# Locating a target mean nearest-neighbour distance for RuB2 (Pmmn) by scanning the biaxial strain in the (001) plane

This work finds, by r2SCAN+rVV10 calculations with VASP, the biaxial strain in the (001) plane for which the mean nearest-neighbour distance of RuB2 (Pmmn) equals 1.9608 Å to within 0.0020 Å. We considered exclusively the values 0, +0.8, +1.6 and +2.4 %.

We start at 0 % and obtain 1.9337 Å.

Physical reasoning sets the next step: stretching a crystal usually moves its atoms apart. As the value is too low, the search continues at +1.6 % and obtains 1.9615 Å.

Agreement with the target of 1.9608 Å is within the tolerance, which concludes the search after two runs.

An interpolation between the runs places the exact value of 1.9608 Å near +1.560 %.